### Biaxial strain in the (001) plane as a means of setting the volume per atom of AlB2PN2 (Cm)

Using UPET 0.3.1 with PET-OMat-S+D3(BJ), we determine the biaxial strain in the (001) plane at which the volume per atom of AlB2PN2 (Cm) comes to 11.150 Å³, allowing a tolerance of 0.010 Å³. Runs are limited to -1, -0.5, 0, +0.5 and +1 %, and no intermediate settings are available.

At +1 %, the starting point, the result is 11.264 Å³. So far the value is too high. It is known that stretching a crystal usually gives it more volume. The search therefore moves to +0.5 %, which gives 11.175 Å³. The direction was correct, but the step was not large enough, so a run at 0 % follows. It yields 11.108 Å³. None of the available settings gives a result within the tolerance of the target value. The target, 11.150 Å³, lies between the results for 0 % and +0.5 %, which are adjacent settings. The closest result is 11.175 Å³, for +0.5 %, and a straight line between the two results meets the target at about +0.31 %.